Goal: a band gap of 1.787 eV, within 0.100 eV, among 9 crystals of three elements. Method: r2SCAN in GPAW, applied to one candidate after another. These calculations use structures that were relaxed with PBEsol.

The mean atomic mass is available for all candidates:

\begin{tabular}{lr}
\hline
candidate & mean atomic mass (u) \\
\hline
Nb2VW3 (Cmmm) & 131.4 \\
KAuF6 (R-3m) & 43.8 \\
CoNiSi4 (C2/m) & 38.3 \\
Sr3ZnO4 (Pm-3m) & 49.0 \\
NbCu3S4 (P-43m) & 51.5 \\
WMoC2 (Pmm2) & 76.0 \\
Al5InN6 (R3) & 27.8 \\
GeSiC2 (R3m) & 31.2 \\
SrMoO4 (I4\_1/a) & 41.3 \\
\hline
\end{tabular}

We know something from earlier results. In crystals of three elements, the band gap is mostly smaller when the mean atomic mass is higher. The search uses this.

We calculate CoNiSi4 first. Its band gap is 0.000 eV. The result is too low. Al5InN6 has a lower mean atomic mass, namely 27.8 u. It comes out at 3.515 eV. The linear estimate from the last two results is a mean atomic mass of about 33.0 u. Among the remaining candidates, GeSiC2 is nearest, with 31.2 u. The result is 1.771 eV. This is the crystal we wanted. No further candidates are needed.